### Screening crystals of four elements for a target formation energy

Goal: find one of 9 crystals of four elements with a formation energy of -2.4932 eV/atom, within 0.0800 eV/atom. Candidates are calculated one by one with SevenNet-l3i5 in SevenNet 0.13.0.

For each candidate, the mean nearest-neighbour distance is known from earlier calculations. The table shows these values.

| candidate | structure | mean nearest-neighbour distance (Å) |
|---|---|---|
| TaWCN | Pmm2 | 2.21 |
| K2TaBiO6 | Fm-3m | 2.19 |
| InBSF4 | F-43m | 1.87 |
| Mg2Si2GeO8 | C2/m | 1.72 |
| Al3SbAsP | P3m1 | 2.48 |
| Cd4Hg2TeSe5 | P3m1 | 2.71 |
| Ba2ZrPbO6 | I4/m | 2.27 |
| Gd2TiAlO6 | P4/mmm | 2.04 |
| Y4AlGaN6 | Cm | 2.08 |

For crystals of four elements, earlier results link the two properties. Those with a larger mean nearest-neighbour distance mostly have a higher formation energy. The next candidate is chosen on this basis.

First we calculate InBSF4. The formation energy is -1.8801 eV/atom.

The result is above the target. Next is Mg2Si2GeO8, whose mean nearest-neighbour distance is smaller, at 1.72 Å. It gives -2.4285 eV/atom.

This is the one that was looked for. The search stops after two runs.